## Finding the biaxial strain in the (110) plane that gives LiIn2Ru (Heusler) the wanted Fermi velocity

Let's find which biaxial strain in the (110) plane brings the Fermi velocity of LiIn2Ru (Heusler) to 6.67 ×10⁵ m/s, within 0.02 ×10⁵ m/s. The calculations use r2SCAN in VASP. Just so it's clear, the relaxation of the structures was done earlier, with PBEsol. We can only run the calculation at a fixed set of settings, namely 0, +1.5, +3 and +4.5 %.

The first run, at +4.5 %, gives 6.41 ×10⁵ m/s. So the opening run was at the edge of the range, and it gave too low a value. There is no room to go further out, which means every remaining candidate is on one side. We take +1.5 % next and get 6.67 ×10⁵ m/s. Since this is within the tolerance of the target value, there is no need for another run.